Setting the mean nearest-neighbour distance of HfIn2GeO7 (Cm) by biaxial strain in the (001) plane

Using MACE 0.3.16 at the MACE-MPA-0 level, we searched for the biaxial strain in the (001) plane giving HfIn2GeO7 (Cm) a mean nearest-neighbour distance of 1.9002 Å, within 0.0010 Å. Calculations can only be run at the following settings: -3, -1.5, 0, +1.5 and +3 %.

A first calculation at 0 % yields 1.9062 Å. Because stretching a crystal usually moves its atoms apart, a result that is too high calls for a move towards -1.5 %. That run gives 1.9009 Å. That falls within the tolerance, which ends the search after two runs.